# Identifying, among crystals of three elements, a crystal with a specified minimum direct gap

The search covers 14 crystals of three elements, of which one with a minimum direct gap of 4.4 eV, to within 0.2 eV, is required. Each candidate is calculated individually with RPBE in GPAW. Prior to these calculations, all structures were relaxed with PBE. The mean atomic mass of each candidate, already known, is listed in the following table.

```
candidate         mean atomic mass (u)
MgCd2O3 (P3m1)                   49.52
MgMn2Te3 (P-3m1)                 86.16
Al3Ga5N8 (Cm)                    33.85
SnSeS (Imma)                     76.58
Si4Ge5Sn (Imm2)                  59.42
MgZnTe2 (R3m)                    86.22
AlIn3P4 (P-43m)                  61.92
SiGeO4 (C222_1)                  27.45
Sc2Si2O7 (C2/m)                  23.46
ZrGeO4 (Pmn2_1)                  37.98
ZrSiO4 (I4_1/a)                  30.55
HfSi2O6 (C222)                   36.74
Li6NCl3 (I4/m)                   16.20
MgCdO2 (P4/mmm)                  42.18
```

Previous results for crystals of three elements indicate that the minimum direct gap is mostly smaller where the mean atomic mass is higher. This relation informs the selection. The first calculation, for MgZnTe2, gives a minimum direct gap of 1.4 eV. To raise the result, the search moves to a lower mean atomic mass, selecting MgCdO2 (42.18 u). The value obtained is 2.0 eV. This result is too low, so a crystal with a lower mean atomic mass is taken next: Sc2Si2O7, with a mean atomic mass of 23.46 u. It gives 4.5 eV. With this value, the crystal meets the target of 4.4 eV and the search is complete after three runs.